### Screening crystals of 5 elements by effective electron mass

Problem: which of 10 crystals of 5 elements has an effective electron mass of 0.43 mₑ, within 0.03 mₑ? The effective electron mass is calculated with PBE in VASP 6.6.1, one candidate at a time. For each candidate, earlier calculations provide the band gap:

```
candidate      structure  band gap (eV)
Sr4MgZnB4O12        C2/m           4.10
Na4MgTe2BrCl        I4mm           0.58
NaAlGaAgO4          P3m1           0.51
YScAl2In4N8         Fmm2           0.45
AlGaIn4AsP5           Cm           0.62
BaLiLaTeO6         F-43m           3.06
BaTiSnPbO6         F-43m           2.72
Zn2Cd2HgSe3S2         Cm           0.42
AlInHgTe2Se2          C2           0.80
LaZrAlPbO6         F-43m           3.10
```

Guide for the choice: in earlier results for crystals of 5 elements, the effective electron mass is mostly larger where the band gap is larger.

The search begins with Zn2Cd2HgSe3S2, which gives 0.06 mₑ. Too low. Next is BaTiSnPbO6, chosen for its larger band gap of 2.72 eV, and it gives 0.44 mₑ. That matches the target of 0.43 mₑ, and the search stops after two runs.